The question is which biaxial strain in the (0001) plane brings the band gap of TiSi6C7 (R3m) to 0.80 eV within 0.02 eV. I calculate this with PBE in SIESTA 5.4.2. The crystal structures had been relaxed with PBEsol before these calculations. My calculations cover -1.5, -0.75, 0, +0.75 and +1.5 % and nothing else.

The run at 0 % comes first and gives 0.92 eV. Too high so far. Since a single run does not fix the direction, I run at +1.5 % as well and get 1.00 eV. From a straight line through the last two points, the target should lie at about −2.25 %. The closest setting I can use is −1.5 %, and it gives 0.77 eV. The runs at −1.5 % and 0 % lie on either side of the target, so I go to −0.75 % between them and obtain 0.85 eV. Between −1.5 % and −0.75 % there is no further setting to try, and the target of 0.80 eV lies between their results. Neither result is within the tolerance, so I report the closer one, −1.5 %, with 0.77 eV. Linear interpolation suggests the target would be reached at about −1.22 %.